Using r2SCAN in VASP, we searched for the shear strain between [100] and [001] at which the mean nearest-neighbour distance of La3Ru8B6 (Fmmm) came to 2.3195 Å, within 0.0020 Å. The only settings at which runs could be carried out were 0, +1.8, +3.6 and +5.4 %.

At 0 %, the first calculation gave 2.3317 Å. The value from the first run was too high, and that run had been made at one end of the range of settings. This left only settings on one side, and of these +1.8 % was run next, giving 2.3198 Å. This result was close enough to the target of 2.3195 Å, and the search was stopped after two runs.